One by one, 13 crystals that contain cadmium are calculated with r2SCAN in VASP 6.6.1, with the goal of finding a band gap of 1.192 eV within 0.100 eV.

The table below lists the mean atomic mass of each candidate, which is already known.

| candidate | structure | mean atomic mass (u) |
|---|---|---|
| CdAu2GeTe4 | Pmm2 | 136.17 |
| Cd3HgSe4 | P3m1 | 106.71 |
| CdRuP2 | R3m | 68.86 |
| Mg3Zn3Cd2S8 | Cmm2 | 46.90 |
| Cd2Pt | antifluorite | 139.97 |
| ScInCd2O5 | P6_3/mmc | 51.62 |
| Na5Cd2As3 | I4/mmm | 56.45 |
| Cd5HgS6 | Cm | 79.58 |
| CdCu2SnTe4 | Aem2 | 108.58 |
| GaCdPd10As2 | Pmmm | 99.73 |
| Cd6TeS5 | P31m | 80.20 |
| MgCd4HgSe4S2 | Cm | 87.88 |
| NaCdCl3 | cubic perovskite | 48.35 |

Within crystals that contain cadmium, earlier results link a higher mean atomic mass to a smaller band gap in most cases, which offers a guide for the search.

Starting with NaCdCl3, we obtain a band gap of 2.570 eV. Being above the target, this result leads us to MgCd4HgSe4S2, which has a higher mean atomic mass of 87.88 u. The calculation returns 1.140 eV. This crystal is therefore the one being looked for, and the search stops.